### Which of the crystals of two elements has the minimum optical phonon frequency we want

Let's search 12 crystals of two elements for one whose minimum optical phonon frequency comes to 102.3 cm⁻¹, within 10.0 cm⁻¹, calculating one candidate at a time with PBE+rVV10L in VASP.

Here is the mean atomic mass of each candidate, which is already known:

| candidate | mean atomic mass (u) |
|---|---|
| HfSe2 (CdI2 type) | 112.1 |
| AuSn3 (Cu3Au type) | 138.3 |
| TiAl (P4/mmm) | 37.4 |
| Ag3Au (Cu3Au type) | 130.1 |
| TaAl (P4/mmm) | 104.0 |
| Mg2Ge (antifluorite) | 40.4 |
| Al2Pt (antifluorite) | 83.0 |
| LuB2 (P6/mmm) | 65.5 |
| AlCu (P4/mmm) | 45.3 |
| La3In (Cu3Au type) | 132.9 |
| SnSe2 (CdI2 type) | 92.2 |
| YB2 (P6/mmm) | 36.8 |

We can lean on earlier results here. For crystals of two elements, a higher mean atomic mass mostly comes with a lower minimum optical phonon frequency.

Starting with Mg2Ge, we get a minimum optical phonon frequency of 211.9 cm⁻¹.

That is too high, so a crystal with a higher mean atomic mass comes next: Al2Pt, with a mean atomic mass of 83.0 u. It gives 233.0 cm⁻¹.

So Al2Pt is a step the wrong way, which tells us there's more to this than the mean atomic mass. Because the last value is too high, Ag3Au is chosen next for its higher mean atomic mass of 130.1 u, yielding 98.3 cm⁻¹.

This is the crystal that meets 102.3 cm⁻¹, and we stop.